**Finding a target density of states near the Fermi level for V (bcc) by varying the pressure**

Using PBEsol in SIESTA, we calculate the density of states near the Fermi level of V (bcc) at several settings of the pressure, looking for the one that gives 1.685 states/eV per atom within 0.004 states/eV per atom. Runs are available at 0, 2.5, 5, 7.5 and 10 GPa and at no other settings.

Our starting point is 10 GPa, which gives 1.623 states/eV per atom. The value from the first run, made at the end of the range, is too low. The remaining settings all lie on one side, so 7.5 GPa comes next. It yields 1.643 states/eV per atom.

Drawing a straight line through the last two results, we expect the target near 2.2 GPa. We run at 2.5 GPa, the closest setting we can use, and get 1.683 states/eV per atom. This is within the tolerance of the target, so the search ends here after three runs.

The runs described so far are summarised below, in the order in which they were done.

| pressure (GPa) | DOS within 0.2 eV of the Fermi level (states/eV per atom) |
|---|---|
| 10 | 1.623 |
| 7.5 | 1.643 |
| 2.5 | 1.683 |